Sought: the pressure that brings the volume per atom of Mg5PbSe3S3 (Cm) to 21.20 Å³, within 0.20 Å³. Each run uses LDA in SIESTA. Only the settings 0, 2, 4 and 8 GPa are available for calculation, and no values in between can be run.

A first run at 0 GPa yields 25.42 Å³. It is known that pressure lowers the volume per atom. Because the current value is too high, the next run used 2 GPa and obtained 24.48 Å³. The last two runs, joined by a straight line, point to about 9.0 GPa. At 8 GPa, the nearest available setting, the result is 21.13 Å³. The target is met at 8 GPa, with 21.13 Å³. That took three runs.

The following table gathers these runs in the order in which they were made.

| pressure (GPa) | volume per atom (Å³) |
|---|---|
| 0 | 25.42 |
| 2 | 24.48 |
| 8 | 21.13 |